We look for the strain along [0001] under uniaxial stress that brings the transverse strain of Cu2TeSe (P-6m2) to 0.595 % (tolerance 0.060 %), calculating with LDA in SIESTA 5.4.2. The choice is limited to -1.6, -0.8, +0.8 and +1.6 %. Settings in between can't be run.

At +0.8 %, the result is −0.274 %.

The value so far is too low. Since a crystal that is stretched in one direction usually shrinks across it, the next setting to try is −1.6 %. It gives 0.596 %. That matches 0.595 % within the tolerance, so no more runs are needed.